This section searches 10 crystals that contain bismuth for a crystal with a volume per atom of 28.0 Å³, to within 0.6 Å³. Each candidate in turn is calculated in VASP with PBE. Each candidate's mean atomic mass is known beforehand and appears in the table below.

| candidate | mean atomic mass (u) |
|---|---|
| Bi2O (CdI2 type) | 144.7 |
| InBiO4 (P-1) | 64.6 |
| ZnBi3 (P6_3/mmc) | 173.1 |
| Na3MgBiO4 (Amm2) | 40.7 |
| Bi2Te (I4/mmm) | 181.9 |
| NaTi3Bi2 (P6/mmm) | 97.4 |
| Bi2CS3 (Amm2) | 87.7 |
| SnBi2O (R-3m) | 138.2 |
| WBi (NiAs type) | 196.4 |
| Cd2BiO2 (P-6m2) | 93.2 |

In the search that follows, one guide is the trend seen earlier for crystals that contain bismuth: where the mean atomic mass is higher, the volume per atom is mostly larger as well.

The first candidate is Cd2BiO2, whose volume per atom comes out at 21.8 Å³.

This is too low, so a crystal with a higher mean atomic mass comes next: Bi2O, with 144.7 u. It gives 22.3 Å³.

With the last value too low, Bi2Te is taken next, as its mean atomic mass (181.9 u) is higher. The calculation yields 40.2 Å³.

Fitting a straight line to the last two results gives about 156.5 u as the mean atomic mass for the target. With 173.1 u, ZnBi3 is the nearest candidate left, and it comes out at 28.7 Å³.

No further candidate remains whose mean atomic mass lies between 144.7 u and 173.1 u, the range in which the results so far and the rule of the search locate a crystal with 28.0 Å³. The best approach to it was made by ZnBi3, at 28.7 Å³, and the search is concluded.